**Tuning the band gap of Ge2N2O (Cmc2_1) through the strain along [001] under uniaxial stress**

Which strain along [001] under uniaxial stress brings the band gap of Ge2N2O (Cmc2_1) to 2.42 eV, within 0.01 eV? PBEsol calculations in GPAW give the answer. All crystal structures had been relaxed with another method, PBE, before these runs. Calculations can be done at -1.2, 0, +1.2 and +2.4 % and at no other settings.

The first run, at 0 %, gives 2.58 eV.

The result is too high. To find the direction, a second run is made at +1.2 %, which gives 2.51 eV.

A straight line through the two latest runs hits the target at about +2.7 %. At +2.4 %, the nearest available setting, the result is 2.42 eV.

With this result inside the tolerance, the search is complete.